## Finding a target ionisation energy within films with (100) faces

Among 9 films with (100) faces, I search for an ionisation energy of 5.285 eV within 0.200 eV, using HSE06@PBE in GPAW 26.7.0 for one candidate after another. The crystal structures had been relaxed with PBE before these calculations.

The table gives the band gap of each candidate, taken from earlier calculations.

| candidate | crystal structure | film | band gap (eV) |
|---|---|---|---|
| BaClF(100) | P4/nmm | 4.4 Å | 6.889 |
| Al3As2N(100) | I-4m2 | 9.4 Å | 1.181 |
| MgF2(100) | – | 9 Å, F at the surface | 8.598 |
| SiO2(100) | P4_32_12 | 10.2 Å | 4.094 |
| Ga2TeS2(100) | I4_1md | 14.5 Å | 2.689 |
| Si(100) | C2/m | 10.4 Å, H-capped | 1.756 |
| CdSO4(100) | Pmn2_1 | 13.1 Å | 4.632 |
| Cs2SnCl6(100) | Fm-3m | 3.8 Å | 4.340 |
| Bi2Se3(100) | Pnma | 11.7 Å | 1.551 |

In earlier results for films with (100) faces, the ionisation energy mostly rises with the band gap, so a larger band gap points to a higher ionisation energy. I picked candidates on that basis.

My first calculation is for BaClF(100) and gives 8.441 eV. The result is too high. I move to a smaller band gap and try Ga2TeS2(100) (2.689 eV), which gives 5.816 eV. A linear estimate from the last two results points to a band gap near 1.839 eV. The closest remaining candidate is Si(100), at 1.756 eV, which gives 5.212 eV. This crystal meets the target of 5.285 eV, which ends the search.